Here we search for one setting. What biaxial strain in the (001) plane brings the mean nearest-neighbour distance of Al4NiCu2Pt (Pmmm) to 2.5629 Å? We accept any result within 0.0005 Å. The runs use UPET 0.3.1 with PET-OMat-S. Keep in mind that we cannot pick any setting we like. Runs exist for -3, -2, -1 and 0 % and nothing else.

We begin with a run at 0 %. It returns 2.5708 Å. So far the value is too high. Since stretching a crystal usually moves its atoms apart, the search moves to −1 %. That run gives 2.5662 Å. A linear estimate gives about −1.7 %. We pick −2 %, the closest available setting. The run gives 2.5632 Å. This is within the tolerance, and the search ends. In total we made three runs.